# SrTiSi2 (Pmc2_1): finding the pressure that gives the wanted density of states near the Fermi level

The question is at which pressure the density of states near the Fermi level of SrTiSi2 (Pmc2_1) reaches 0.756 states/eV per atom, within 0.005 states/eV per atom. I answered it with calculations using PBE in CP2K 2026.2. As for the grid, it covers 0, 2, 4 and 8 GPa and nothing in between, since no other settings could be run.

I began at 4 GPa and got 0.816 states/eV per atom.
To see which way to go from a value that is too high, a second run at 8 GPa is needed. It gives 0.757 states/eV per atom.
That matches 0.756 states/eV per atom within tolerance, so the search is done.